Which of 11 crystals that contain carbon has a mean nearest-neighbour distance of 2.2290 Å, within 0.0200 Å? We answer this by calculating one candidate at a time with AM05 in VASP.

We already know the mean atomic mass of all candidates, as listed here.

```
candidate          mean atomic mass (u)
TaNb2C3 (P-3m1)                      67
Ti2TaC3 (P-3m1)                      52
Si3GeC4 (Cm)                         26
TiNbAsC (P4/mmm)                     57
SiC (zinc blende)                    20
Li2GeC (P6_3/mmc)                    25
SiSnC2 (P3m1)                        43
Ti4CN3 (Pm-3m)                       31
TiNbCN (P4/mmm)                      42
HfTa2C3 (P-3m1)                      96
Zr3C (R-3c)                          71
```

To guide the choice, we rely on a trend seen in earlier results for crystals that contain carbon: where the mean atomic mass is higher, the mean nearest-neighbour distance is mostly larger as well.

We begin with SiC. Result: 1.8862 Å.

Since we are below the target, we move to a higher mean atomic mass. Zr3C, at 71 u, gives 2.2841 Å.

Joining the two latest results by a straight line, we expect the target near a mean atomic mass of 64 u. We take TaNb2C3, whose mean atomic mass of 67 u is nearest, and obtain 2.2187 Å.

The search is complete: this is the crystal we were after, found after three runs.